Screening crystals that contain oxygen for a target maximum zone-centre phonon frequency without LO shift

In this example we search 15 crystals that contain oxygen for one with a maximum zone-centre phonon frequency without LO shift of 575.1 cm⁻¹, within 10.0 cm⁻¹. Each candidate's maximum zone-centre phonon frequency without LO shift is calculated in turn with AM05 in Quantum ESPRESSO.

The table below lists the mean nearest-neighbour distance of each candidate, taken from earlier calculations.

\begin{tabular}{lr}
\hline
candidate & mean nearest-neighbour distance (Å) \\
\hline
PtO (P4\_2/mmc) & 2.0368 \\
BaGeO3 (Amm2) & 1.9647 \\
CsNbO3 (P4mm) & 2.1114 \\
BaZrO3 (cubic perovskite) & 2.2716 \\
ScNbO4 (P-4m2) & 2.0043 \\
BaTiO3 (R3m) & 2.0513 \\
CaSnO3 (cubic perovskite) & 2.1817 \\
Sc2SeO2 (I4/mmm) & 2.2717 \\
PdO (P4\_2/mmc) & 2.0308 \\
NbAlO4 (P-4m2) & 1.9031 \\
TiCO4 (F-43m) & 1.4482 \\
KNbO3 (P4mm) & 2.0884 \\
LuYO3 (P3m1) & 2.2157 \\
GeO2 (rutile) & 1.8858 \\
LaScO3 (P3m1) & 2.1793 \\
\hline
\end{tabular}

For crystals that contain oxygen, earlier results suggest that the maximum zone-centre phonon frequency without LO shift is mostly lower where the mean nearest-neighbour distance is larger. This is our guide in choosing the next candidate.

Our first calculation is for BaZrO3, and it gives 485.5 cm⁻¹.

The result is below the target, so the next candidate should have a smaller mean nearest-neighbour distance. We choose LaScO3, with 2.1793 Å, and get 576.6 cm⁻¹.

This is close enough, so this crystal is our answer after two runs.